## The shear modulus of LaP (rock salt) as a function of share of La replaced by Sc, with a search for a target value

At which share of La replaced by Sc does the shear modulus of LaP (rock salt) reach 47.06 GPa, within 0.30 GPa? I answer this with PBEsol calculations in VASP 6.6.1. My calculations cover 0, 25, 50, 75 and 100 % and nothing else.

My first run is at 50 % and yields 50.97 GPa.

This is above the target, and one run does not show which way to move. A second run at 25 % gives 47.03 GPa.

This is within the tolerance, so I stopped after two runs.

An interpolation between runs puts exactly 47.06 GPa at about 25.2 %.